**Finding the biaxial strain in the (110) plane that sets the volume per atom of SrS (rock salt)**

The volume per atom of SrS (rock salt) should come to 28.09 Å³, give or take 0.09 Å³. We vary the biaxial strain in the (110) plane and compute the volume per atom with PBE in VASP. The available settings are 0, +1.2, +2.4 and +3.6 %. No other settings can be run.

A first calculation at 0 % returns 27.84 Å³. The current value is too low, and stretching a crystal usually gives it more volume. We therefore try +1.2 % and get 28.31 Å³. The search ends without a match. The target of 28.09 Å³ falls between the results for 0 % and +1.2 %, but both miss the tolerance. +1.2 % comes closest, at 28.31 Å³. Linear interpolation gives about +0.6 % for the target.